Here's the question: at which biaxial strain in the (110) plane does the mean nearest-neighbour distance of BaLiTeF (P4/nmm) reach 2.7237 Å, to within 0.0010 Å? We answer it with PET-MAD-S 1.6 calculations in UPET. Our options for the calculation are -2.4, -1.6, -0.8 and 0 %. Any answer has to be one of these.

Starting with 0 %, the result is 2.7303 Å. With the value too high, and given that stretching a crystal usually moves its atoms apart, the next setting to try is -1.6 %. It gives 2.7160 Å.

Drawing a straight line through these two points, the target falls at roughly -0.74 %. We go to -0.8 %, the closest setting we can use, and get 2.7232 Å. Close enough to 2.7237 Å, and the search ends after three runs.

Putting it all together, this table has each run in sequence, first to last.

\begin{tabular}{lr}
\hline
strain (\%) & mean nearest-neighbour distance (Å) \\
\hline
0 & 2.7303 \\
-1.6 & 2.7160 \\
-0.8 & 2.7232 \\
\hline
\end{tabular}